### Screening crystals that contain tantalum for a target Young's modulus

Question: which of 12 crystals that contain tantalum has a Young's modulus of 515.9 GPa, within 10.0 GPa? The Young's modulus is calculated for one candidate at a time with PET-OMat-S in UPET.

Volume per atom of each candidate, from earlier calculations:

```
candidate   structure  volume per atom (Å³)
TaCrN2            P-6                  10.3
TaNbPtRu5        Pmm2                  14.9
Ta2AlC3          Cmcm                  10.8
ZrTi2TaSi4         Pm                  15.7
Ta3AlNi8          R3m                  12.6
TiTaAl2          Pmmm                  16.5
TaNbCN           Pmma                  11.0
TaW2CN2          Amm2                  10.7
Ta2Nb2VN5       P-6m2                  10.6
TaSi2BiO8       I-4m2                  11.8
TaRu9W2         P-3m1                  14.5
TaNbAs2            Cm                  17.8
```

The choice of candidate relies on earlier results for crystals that contain tantalum, in which a larger volume per atom mostly came with a lower Young's modulus. The first candidate, TiTaAl2, gives 162.9 GPa. Being below the target, this result points to a crystal with a smaller volume per atom. Ta2Nb2VN5, whose volume per atom is 10.6 Å³, gives 521.0 GPa. This crystal meets the target within tolerance, found after two runs. End of search.